At which pressure does the density of TaNb2VO10 (Pm) reach 5.330 g/cm³, within 0.040 g/cm³? I answer this question with r2SCAN calculations in VASP 6.6.1. For this question, I am limited to 0, 1.5, 3, 4.5 and 6 GPa.

At 0 GPa the calculation gives 5.173 g/cm³. My result is too low at this point. Since pressure raises the density, the next setting should be 1.5 GPa. It gives 5.242 g/cm³. If I draw a straight line through the last two results, it meets the target near 3.4 GPa. I run the closest available setting, 3 GPa, and obtain 5.449 g/cm³. I have to stop here without a setting that works. The target, 5.330 g/cm³, falls between the results for 1.5 GPa and 3 GPa, and these are adjacent settings. The nearer result belongs to 1.5 GPa (5.242 g/cm³). Linear interpolation gives about 2.1 GPa for the target.